At what share of Si replaced by Ge does the lattice parameter a of SiO2 (rutile) equal 4.4064 Å to within 0.0070 Å? This is determined by rigid-ion Morse calculations in LAMMPS 22 Jul 2025. Runs can be performed at 0, 25, 50, 75 and 100 %, and at no other setting.

Starting at 0 %, the result is 4.2744 Å. With 25 %, the next run gives 4.3127 Å. This setting was chosen because the first run, made at the outermost available setting, gave a value below the target, which leaves settings on one side only. Assuming a straight line through the last two results, the target lies near 86 %. The run is made at the closest available setting, 75 %, and gives 4.3902 Å. The last step fell short of the target. A run further along, at 100 %, yields 4.4263 Å. None of the available settings gives a result within the tolerance of the target value. The results for 75 % and 100 %, which are neighbours, enclose 4.4064 Å. The closer one belongs to 75 % and amounts to 4.3902 Å. Linear interpolation places the target at about 86 %.